Here the search runs over 9 crystals of space group P3m1. The aim is a band gap of 1.78 eV, within 0.05 eV, and each candidate is calculated separately with HSE06@PBE in GPAW 26.7.0. Before these calculations were made, the structures were relaxed with PBEsol, a different method.

What we know in advance is the mean atomic mass of each candidate, shown in the table below.

```json
[
  {"candidate": "NaYSO", "mean atomic mass (u)": 39.99},
  {"candidate": "Mg2HgS3", "mean atomic mass (u)": 57.56},
  {"candidate": "Zn2HgS3", "mean atomic mass (u)": 71.25},
  {"candidate": "Mg6TeS5", "mean atomic mass (u)": 36.14},
  {"candidate": "SrInAs", "mean atomic mass (u)": 92.45},
  {"candidate": "CaZnCd2O4", "mean atomic mass (u)": 49.28},
  {"candidate": "MgCd5Se6", "mean atomic mass (u)": 88.35},
  {"candidate": "HgPbSe2", "mean atomic mass (u)": 141.43},
  {"candidate": "Al2GaSbP2", "mean atomic mass (u)": 51.23}
]
```

Earlier results for crystals of space group P3m1 show that those with a higher mean atomic mass mostly have a smaller band gap. This guides the choice of the next candidate. Starting with Al2GaSbP2, we find a band gap of 0.80 eV. To bring the value up, we move to a lower mean atomic mass and take Mg6TeS5, at 36.14 u. The calculation gives 1.93 eV. A straight line through the last two points meets the target at a mean atomic mass of about 38.14 u. The nearest candidate left, NaYSO with 39.99 u, gives 4.67 eV. With NaYSO the value moved the wrong way. The mean atomic mass guides the search, but it does not decide everything, and we carry on. To bring the value down, we move to a higher mean atomic mass and take CaZnCd2O4, at 49.28 u. The calculation gives 1.77 eV. This crystal satisfies the search, which ends here after four runs.